A value of the share of Y replaced by Hf is looked for at which the mean nearest-neighbour distance of Y (hcp) lies within 0.003 Å of 3.131 Å. The calculations are done in VASP with PBEsol. Calculations can be run only at the following settings: 0, 25, 50, 75 and 100 %.

To begin with, a calculation is made at 25 %. It gives 3.290 Å. So far the value is too high. One run is not enough to show which way to go, so the calculation is repeated at 50 %, giving 3.139 Å.

The target has not yet been reached, although the last step went the right way. A run further on, at 75 %, gives 3.131 Å. The target is therefore met within the tolerance, and the search ends here after three runs.